Calculations with r2SCAN, run in VASP, were used to find the strain along [0001] under uniaxial stress that brings the volume per atom of Hf2TlC (P6_3/mmc) to 17.48 Å³, allowing a deviation of 0.03 Å³. Calculations for this entry are available only at -3, -1.5, 0, +1.5 and +3 %.

The first run, at +3 %, gives 18.03 Å³. So far the result is too high. It is known that stretching a crystal usually gives it more volume, so 0 % is the natural next step, and it gives 17.67 Å³. A straight line through the last two runs reaches the target at about -1.6 %. The nearest available setting is -1.5 %, which gives 17.50 Å³. This result lies within the tolerance, and the search ends.